This search looks for the share of In replaced by Al that brings the bulk modulus of InP (zinc blende) to 77 GPa, within 1 GPa, using PBE in GPAW 26.7.0. The settings open to us are limited to 0, 25, 50, 75 and 100 %.

Run one is at 100 % and gives 83 GPa.

Since the first run was at the end of the range and already came out too high, the search can move in one direction only. 75 % gives 77 GPa. Target reached within the tolerance after two runs, so no further runs are needed.